Density of Pt2SiGe (Pmn2_1) as a function of biaxial strain in the (010) plane

We seek the biaxial strain in the (010) plane at which Pt2SiGe (Pmn2_1) has a density of 13.01 g/cm³, to within 0.01 g/cm³. The density is calculated with PBEsol using VASP 6.6.1. Consider only -0.5, 0, +0.5 and +1 %, since runs at any other setting are not possible here.

The first run, at +0.5 %, gives 13.06 g/cm³. The current result is too high. It is known that stretching a crystal usually lowers its density. The search therefore moves to +1 %, which gives 13.01 g/cm³. This lies within the tolerance, and the search ends.